## Finding the share of Se replaced by S at which TlSe (I4/mcm) reached the formation energy we wanted

What we set out to find was the share of Se replaced by S that brought the formation energy of TlSe (I4/mcm) to -0.2452 eV/atom within 0.0030 eV/atom, using PET-OMat-S calculations in UPET. Only the settings 0, 25, 50, 75 and 100 % are admissible for the calculations.

At 25 %, the starting point, the calculation gave -0.2680 eV/atom. That was too low, and from one run we could not tell which way to move, so we ran a second one at 50 %. It gave -0.2509 eV/atom.

The direction was right, but we had not gone far enough. We continued to 75 %, which came out at -0.2367 eV/atom. No available setting gave a result within the tolerance of the target. The two neighbours 50 % and 75 % straddled -0.2452 eV/atom, and 50 % was the closer of them, with -0.2509 eV/atom. A straight line through both results crossed the target near 60 %.

Here are all the runs we just went through, in the order we did them.

| share replaced (%) | formation energy (eV/atom) |
|---|---|
| 25 | -0.2680 |
| 50 | -0.2509 |
| 75 | -0.2367 |